For Li5CuSO2 (P4/mmm), the question is which biaxial strain in the (001) plane gives a minimum direct gap of 2.622 eV, within 0.009 eV. Calculations with r2SCAN, run in Quantum ESPRESSO, are used to answer it. All structures were first relaxed with PBE. Only then were the listed properties calculated, with a different method. Keep in mind that runs exist only for -1.2, 0, +1.2 and +2.4 %, so the answer must be one of these settings.

We begin at 0 %, where the calculation gives 2.685 eV. This is too high, and with only one run it is not yet clear which way to go. A second run is therefore made at +1.2 %, giving 2.625 eV. Since this lies within the tolerance, the search is finished.